Calculations with LDA in GPAW are used to identify which of 13 crystals of space group I4_1/a has a band gap of 7.90 eV, to within 0.30 eV. They are done one candidate at a time. The geometries entering these calculations come from an earlier relaxation with PBEsol. The table below lists the candidates together with their mean atomic mass, which is already known.

```
candidate  mean atomic mass (u)
ZrGeO4                    37.98
WPbO4                     75.84
LaNbO4                    49.30
HfSnSe4                  102.18
AgReO4                    59.68
BaMoSe4                   91.53
LiYF4                     28.64
BaMoO4                    49.55
LiLuF4                    42.98
ZrTiO4                    33.85
MoPbO4                    61.19
ZrSiO4                    30.55
ZrHfO4                    55.62
```

In earlier results for crystals of space group I4_1/a, the mean atomic mass and the band gap mostly move in opposite directions: a higher mean atomic mass goes with a smaller band gap. This is used to select the next candidate.

The search opens with AgReO4. Its band gap is 1.74 eV. This is too low, so a crystal with a lower mean atomic mass is chosen next: LiYF4, with a mean atomic mass of 28.64 u. It gives 7.82 eV. This agrees with the target of 7.90 eV within the tolerance, which identifies the crystal sought after two runs.